The search looked for an electronic permittivity of 8.66, within 0.30, among 12 crystals of space group Cm. Each candidate was calculated in turn in VASP 6.6.1 at the PBE level. The following table lists the minimum direct gap of every candidate, as obtained in earlier calculations.

| candidate | minimum direct gap (eV) |
|---|---|
| Al5GaAs4P2 | 1.692 |
| Ti2Si2SN4O | 2.106 |
| Mg3ZnSe4 | 2.006 |
| Sc2AlInN4 | 1.598 |
| Al2Ga2AsP3 | 1.228 |
| Mg3ZnO4 | 2.521 |
| ZrHfPb2O6 | 3.068 |
| Mg3BeO4 | 3.742 |
| Mg3ZnS4 | 2.808 |
| Sc2AlGaN4 | 1.519 |
| Al2SbP | 0.926 |
| Y2SiGeO7 | 4.403 |

The search was guided by a trend seen earlier for crystals of space group Cm: where the minimum direct gap was larger, the electronic permittivity was mostly lower. The search began with Y2SiGeO7, which gave 3.35. To raise the value, Mg3ZnO4 was calculated next, its minimum direct gap being 2.521 eV and thus smaller. The result was 3.31. Against expectation, Mg3ZnO4 moved the result away from the target, showing that the minimum direct gap did not settle the matter. A candidate with a smaller minimum direct gap was needed because the result was too low. Al2SbP, with 0.926 eV, gave 10.43. A linear estimate from the last two results placed the target near a minimum direct gap of 1.323 eV. The closest candidate left was Al2Ga2AsP3, with 1.228 eV, which gave 9.90. Taking a linear estimate through the two latest results, the target corresponded to a minimum direct gap of about 1.935 eV. Mg3ZnSe4 came nearest with 2.006 eV and gave 5.20. The straight line through the last two points reached the target at a minimum direct gap near 1.433 eV. The next candidate was therefore Sc2AlGaN4, whose minimum direct gap is 1.519 eV. It gave 8.75. This crystal matched the target of 8.66, and the search was ended after six runs.